### Finding the thickness of a film with (111) faces that gives FeNi3 (Cu3Au type) a chosen density of states near the Fermi level

For FeNi3 (Cu3Au type), we search for the thickness of a film with (111) faces at which the density of states near the Fermi level equals 0.954 states/eV per atom within 0.020 states/eV per atom. All runs use vdW-DF-C09 in SIESTA. We take the crystal structures from an earlier relaxation with PBE. Runs are possible at 4.1, 6.1, 8.2 and 10.2 Å, and at no other setting.

A first run at 8.2 Å returns 0.868 states/eV per atom. The result lies below the target. To find the direction, we run at 10.2 Å, which yields 0.867 states/eV per atom. The value drifts away from the target, so we switch to 6.1 Å. The result is 0.959 states/eV per atom. The result meets the target 0.954 states/eV per atom within the tolerance, and we stop here after three runs.